The aim here is to find the thickness of a film with (100) faces at which the electron affinity of Nb2S5 (C2) reaches 5.468 eV within 0.004 eV, using PBE calculations in SIESTA. Runs are available at 7.8, 11.7, 15.6 and 19.5 Å and at no other settings, which means the setting in question can only be one of these.

At 11.7 Å, the first value obtained is 5.420 eV. The result falls short of the target, and a second point is needed to tell which way to move. At 19.5 Å, the value is 5.467 eV. Since the value is within the tolerance, the search ends at this run, having used two runs in total.